## Reaching a chosen minimum direct gap in HfTeSe (single layer) by adjusting biaxial strain in its plane

At which biaxial strain in its plane does the minimum direct gap of HfTeSe (single layer) reach 1.074 eV, within 0.010 eV? To answer this, calculations with r2SCAN in GPAW are run at several settings. In answering it, we can draw only on calculations at 0, +1.2, +2.4 and +4.8 %, the settings at which runs are possible.

Starting at 0 %, we obtain 1.018 eV.

The first run already used a setting at one end of the available range, and its value came out too low. Only settings on one side of it are therefore left to try, so the search moves on to +2.4 %, which gives 1.139 eV.

From the last two points, a straight line hits the target at about +1.1 %. Running at +1.2 %, as close as the settings allow, yields 1.080 eV.

That is within the tolerance around the target of 1.074 eV, which brings the search to an end.